Using PBEsol+D3 in GPAW, we calculate the band gap of one candidate at a time, looking among 12 crystals that contain selenium for one that gives 1.12 eV within 0.04 eV. The structures used here were relaxed beforehand with PBE+D3(BJ), another method. For every candidate, the mean atomic mass is already known. The table lists it.

\begin{tabular}{lrr}
\hline
candidate & structure & mean atomic mass (u) \\
\hline
SbSeI & Pnma & 109.2 \\
InSe & R3m & 96.9 \\
Ga2SeS & P3m1 & 62.6 \\
Bi2Sb2TeSe3S2 & Pm & 109.0 \\
Al8Se5S3 & P3m1 & 44.2 \\
InSe & C2/m & 96.9 \\
BiSbTeSe2 & R3m & 123.3 \\
In8Se5S3 & P3m1 & 88.1 \\
SnSeS & C2/m & 76.6 \\
Ga8Se5S3 & P3m1 & 65.6 \\
GaTlTeSe & P3m1 & 120.2 \\
In2SeS & P-3m1 & 85.2 \\
\hline
\end{tabular}

When we look at earlier results for crystals that contain selenium, a higher mean atomic mass tends to go with a smaller band gap. That gives us a sensible way to choose. The first candidate is In2SeS, and its band gap comes out as 0.42 eV. The result is below the target. Following the rule of thumb, we move to a lower mean atomic mass and choose Al8Se5S3 (44.2 u), which gives 1.11 eV. We are now close enough to the target of 1.12 eV, and this crystal is the one we wanted.